## Crystals of space group C2/m that contain selenium: selecting by density

The task is to find, among 12 crystals of space group C2/m that contain selenium, one with a density of 6.37 g/cm³, within 0.09 g/cm³. Candidates are calculated one by one with SevenNet-0+D3(BJ) in SevenNet 0.13.0. The table gives the mean atomic mass, known for all candidates.

```
candidate,mean atomic mass (u)
InSe,97
Bi2Sb2Te5Se,138
Sb2Se3,96
MoSeS,69
WSeS,98
Na2CeYSe4,74
Sn3Se4S2,82
ZrHf3Se8,105
Sn3Se2S4,71
Bi4Se3S3,117
PtSnSe2S2,89
Sn2Se3S,84
```

In crystals of space group C2/m that contain selenium, the density is mostly higher where the mean atomic mass is higher. Earlier results show this, and we use it to choose. The search begins with Sn3Se4S2, whose density is 5.64 g/cm³. Since the result is too low, the next candidate has a higher mean atomic mass. This is InSe, with 97 u. Its result: 6.31 g/cm³. That is close enough to 6.37 g/cm³. This crystal is the answer.